Calculations with PBE in VASP are run on one candidate at a time to find which of 17 crystals of space group P6/mmm that contain tin has a volume per atom of 16.0 Å³, within 0.1 Å³. Known values of mean atomic mass for all candidates are as follows.

```
candidate    mean atomic mass (u)
TaV6Sn6                     92.22
ZrMn6Sn6                    87.16
Mn6ZnSn6                    85.17
LaRu3Sn2                   113.26
HfMn6Sn6                    93.88
AlNi6Sn6                    83.95
YNi6Ge2Sn4                  81.63
SmMn6Ge2Sn4                 84.62
SnC6                        27.25
TbFe6Ge2Sn4                 85.70
TmMn6Sn6                    93.14
TbMn6Sn6                    92.37
LaYRu6Sn4                  109.09
TbMn6Ge2Sn4                 85.28
ErMn6Sn6                    93.01
SmCo6Sn6                    93.56
LaFe3Sn2                    90.64
```

The choice is guided by earlier results for crystals of space group P6/mmm that contain tin: where the mean atomic mass is higher, the volume per atom is mostly larger too.

A first calculation, for LaYRu6Sn4, gives 20.1 Å³.

Above target. Next is YNi6Ge2Sn4, whose mean atomic mass is lower, at 81.63 u. It returns 15.9 Å³.

The result for YNi6Ge2Sn4, 15.9 Å³, meets the target of 16.0 Å³.